# Matching a chosen bulk modulus within crystals of space group P3m1

The search covers 13 crystals of space group P3m1, looking for a bulk modulus of 51.32 GPa give or take 9.00 GPa. Each candidate is calculated in turn, with PBEsol in the unnamed plane-wave code.

From earlier calculations, the candidates have the following values of mean nearest-neighbour distance.

```json
[
  {"candidate": "K2GeSnSb2", "mean nearest-neighbour distance (Å)": 3.040},
  {"candidate": "GaBAs2", "mean nearest-neighbour distance (Å)": 2.197},
  {"candidate": "InNiAuSn", "mean nearest-neighbour distance (Å)": 2.612},
  {"candidate": "ZnCdO2", "mean nearest-neighbour distance (Å)": 2.027},
  {"candidate": "TaVC", "mean nearest-neighbour distance (Å)": 2.077},
  {"candidate": "In6PN5", "mean nearest-neighbour distance (Å)": 2.189},
  {"candidate": "Al2GaInSb4", "mean nearest-neighbour distance (Å)": 2.681},
  {"candidate": "SiGe11", "mean nearest-neighbour distance (Å)": 2.439},
  {"candidate": "Al6Sb3As2P", "mean nearest-neighbour distance (Å)": 2.509},
  {"candidate": "NbW2CN2", "mean nearest-neighbour distance (Å)": 2.170},
  {"candidate": "AlIn2Sb2As", "mean nearest-neighbour distance (Å)": 2.679},
  {"candidate": "Hf2VCN2", "mean nearest-neighbour distance (Å)": 2.169},
  {"candidate": "TaNbGe", "mean nearest-neighbour distance (Å)": 2.622}
]
```

Earlier results suggest a rule for crystals of space group P3m1. Those with a larger mean nearest-neighbour distance mostly show a lower bulk modulus, and the next candidate is picked accordingly.

For NbW2CN2, the first candidate, the bulk modulus is 375.17 GPa. Too high. The next candidate should have a larger mean nearest-neighbour distance, so Al2GaInSb4 (2.681 Å) is tried. It gives 49.57 GPa. That result meets the target of 51.32 GPa, and the search stops after two runs.